Calculations with PBE in VASP are performed on one candidate at a time to find which of 14 crystals of space group Pm-3m that contain fluorine has a density of 6.8 g/cm³, within 0.3 g/cm³.

Known values of the mean atomic mass for the candidates are collected in the following table.

| candidate | mean atomic mass (u) |
|---|---|
| Na3TeF | 43.11 |
| NaOs3F | 122.54 |
| ScAl3F | 28.98 |
| TaBr3F | 87.93 |
| Li3OF | 11.16 |
| K3OF | 30.46 |
| Si2F3 | 22.63 |
| Na3OF | 20.79 |
| Mg3TlF | 59.26 |
| Sn4F | 98.77 |
| LuSc3F | 65.77 |
| ScBF6 | 21.22 |
| LuF4 | 50.19 |
| Lu3NbF | 127.36 |

The choice of candidates was guided by earlier results for crystals of space group Pm-3m that contain fluorine, according to which those with a higher mean atomic mass mostly show a higher density.

For NaOs3F, the first crystal calculated, the density comes out as 12.8 g/cm³. To lower the result, a crystal with a lower mean atomic mass is selected: LuF4 (50.19 u). Its calculation yields 6.6 g/cm³. This crystal meets the target within the tolerance and is thus the one being looked for.